### Target volume per atom of InBPN (P3m1) and the share of In replaced by Ga that yields it

This section determines the share of In replaced by Ga that gives InBPN (P3m1) a volume per atom of 11.739 Å³, within 0.100 Å³, from PET-MAD-S 1.6 calculations in UPET. The available settings are limited to 0, 33.3, 66.7 and 100 %.

The first run, at 0 %, gives 13.852 Å³.

The result at the extreme setting exceeds the target, which leaves settings on a single side. Of these, 33.3 % is the next to run, and it returns 13.146 Å³.

The last two runs define a straight line that meets the target at about 100 %. We therefore calculate at 100 %, the nearest option, which gives 11.780 Å³.

This lies within the tolerance of the target, and the search ends here.

The table that follows gives each run described above, in chronological order.

| share replaced (%) | volume per atom (Å³) |
|---|---|
| 0 | 13.852 |
| 33.3 | 13.146 |
| 100 | 11.780 |